Here the search runs over 12 crystals that contain tantalum, seeking a mean nearest-neighbour distance of 2.54 Å within 0.02 Å. We compute one candidate at a time, with PET-OMat-S in UPET 0.3.1. The candidates and their known mean atomic masses are as follows.

| candidate | mean atomic mass (u) |
|---|---|
| TaNbO4 (P-42_1m) | 56.3 |
| Ta6NbC7 (Immm) | 90.2 |
| Ta5VC4 (P-3m1) | 100.4 |
| TiTa3C4 (Pm-3m) | 79.8 |
| TaNbS5 (I4mm) | 62.0 |
| HfTaW2Si4 (Pm) | 104.9 |
| TiTaCrN3 (P-3m1) | 53.8 |
| Ti2TaPtSi4 (Pmmm) | 73.0 |
| HfTaSi8C10 (Cm) | 35.2 |
| TaNbPtRu5 (Pmm2) | 121.8 |
| BaLi2Ta2O7 (I4/mmm) | 52.1 |
| TaAlO4 (C2/m) | 45.3 |

We choose with a rule drawn from earlier results for crystals that contain tantalum: a higher mean atomic mass mostly means a larger mean nearest-neighbour distance.

The first candidate is BaLi2Ta2O7, with a mean nearest-neighbour distance of 2.07 Å. That is too low, so next we take a crystal with a higher mean atomic mass: Ta5VC4, whose mean atomic mass is 100.4 u. It gives 2.15 Å. The result lies below the target. We therefore move to TaNbPtRu5, with a higher mean atomic mass of 121.8 u, and obtain 2.75 Å. A straight line through the last two results puts the target at a mean atomic mass of about 114.3 u. Of the candidates left, HfTaW2Si4 comes nearest (104.9 u), and it gives 2.53 Å. That matches 2.54 Å within the tolerance, so this crystal is the one sought, found after four runs.